We search for the strain along [110] under uniaxial stress that brings the volume per atom of FeSi (P2_13) to 10.78 Å³. The tolerance is 0.01 Å³. All runs use r2SCAN in VASP. Runs are possible only at -1.5, 0, +1.5 and +3 %.

The first run, at 0 %, gives 10.68 Å³. So far the result is too low. Since stretching a crystal usually gives it more volume, the next run uses +3 %. The result is 10.87 Å³. Drawing a straight line through the last two results gives about +1.6 %. The nearest setting we can use is +1.5 %. There the value is 10.77 Å³. This falls within the tolerance of the target value, 10.78 Å³. The search ends after three runs.